Locating a desired value of mean nearest-neighbour distance among crystals of space group P4/nmm

Which of 14 crystals of space group P4/nmm comes to a mean nearest-neighbour distance of 3.08 Å, within 0.04 Å, was determined through successive SevenNet-0 calculations in SevenNet, one candidate per run. The mean atomic mass of each candidate is already known and is listed in the following table.

```
candidate,mean atomic mass (u)
CaMnSi,41.0
MgPd2Sn2,94.9
LaFeSi,74.3
Sr2FeCuSO3,46.8
LaSbTe,129.4
BaMg2Pb2,120.1
LaCrPO,59.5
KSrHfBiO6,61.0
KLaTiO4,41.4
Na2Ag2TeSe,78.0
VMnAs,60.3
PdSi,67.3
CaTiBePb2,102.3
TaWSi4,79.5
```

Among crystals of space group P4/nmm, a higher mean atomic mass has in earlier results mostly gone with a larger mean nearest-neighbour distance, which served as a guide in choosing the next candidate. The initial candidate, KSrHfBiO6, has a calculated mean nearest-neighbour distance of 2.25 Å. As the value is below the target, LaSbTe is chosen next for its higher mean atomic mass of 129.4 u, and it gives 3.22 Å. From the last two results, a linear estimate points to a mean atomic mass of about 119.5 u. Among the crystals not yet calculated, BaMg2Pb2 lies nearest, at 120.1 u, and gives 3.10 Å. Its result meets the target of 3.08 Å within the tolerance, which identifies it as the crystal sought.